## Selecting from crystals that contain zirconium by band gap

The search covers 9 crystals that contain zirconium, with a band gap of 1.861 eV, within 0.200 eV, as the aim. One candidate at a time is calculated with PW91 in VASP. All structures used here had previously been relaxed with PBEsol.

Already known for each candidate is the mean atomic mass, listed as follows.

```json
[
  {"candidate": "Zr2AuRhSn2", "structure": "R3m", "mean atomic mass (u)": 120},
  {"candidate": "Zr4SO7", "structure": "Pmm2", "mean atomic mass (u)": 42},
  {"candidate": "ZrHf3N4", "structure": "Cmmm", "mean atomic mass (u)": 85},
  {"candidate": "Zr3CN", "structure": "R-3", "mean atomic mass (u)": 60},
  {"candidate": "ScZrCu2", "structure": "Pm", "mean atomic mass (u)": 66},
  {"candidate": "Sr2ZrHfO6", "structure": "P4/mbm", "mean atomic mass (u)": 54},
  {"candidate": "Zr3Cu4Ge2", "structure": "P-62m", "mean atomic mass (u)": 75},
  {"candidate": "MgZr2O5", "structure": "Cmcm", "mean atomic mass (u)": 36},
  {"candidate": "ZrTiO4", "structure": "P2_1", "mean atomic mass (u)": 34}
]
```

For crystals that contain zirconium, earlier results show that a higher mean atomic mass mostly goes with a smaller band gap, and this guides the choice. Starting with Zr3CN, the result is 0.000 eV. The result is too low, which points to a lower mean atomic mass. The next candidate is therefore ZrTiO4, with a mean atomic mass of 34 u, and it gives 2.574 eV. Drawn through the last two results, a straight line meets the target at a mean atomic mass of about 41 u. Nearest among those left is Zr4SO7, at 42 u. It yields 1.746 eV. This crystal is therefore the one sought, found after three runs.